This memo tracks a search: for GaInAsP (Pm), what biaxial strain in the (100) plane brings the density to 5.143 g/cm³ within 0.020 g/cm³? Each run uses r2SCAN in VASP. Keep in mind that the calculations can only be done at -3, -1.5, 0, +1.5 and +3 %.

At 0 %, the first result is 4.988 g/cm³.

So far the result is too low. We know that stretching a crystal usually lowers its density, so that points to −3 % as the next setting. It gives 5.216 g/cm³.

A straight line through the last two runs reaches the target at about −2.0 %. The nearest available setting is −1.5 %, which gives 5.100 g/cm³.

Neither −3 % nor −1.5 % gets within the tolerance, although the target of 5.143 g/cm³ lies between their results. The closer of the two is −1.5 % (5.100 g/cm³). Drawing a straight line between them, the target would be reached at roughly −2.1 %.